The task is to find the pressure at which the band gap of H4CN2O (Pnma) reaches 5.102 eV, within 0.020 eV. Calculations with LDA in CP2K 2026.2 answer this. Atomic positions and cells were relaxed beforehand with HSE06+D3. Calculations are available only at 0, 2, 4 and 6 GPa.

The search starts at 0 GPa. The result is 5.301 eV.

A value that is too high came from the first run. That run used a setting at the end of the range. The remaining candidates all lie on one side. 4 GPa comes next. The result is 4.947 eV.

The straight line through the last two points gives 2.2 GPa. The nearest possible setting is 2 GPa. There the value is 5.098 eV.

With 5.098 eV, the run at 2 GPa is within the tolerance. The search ends here.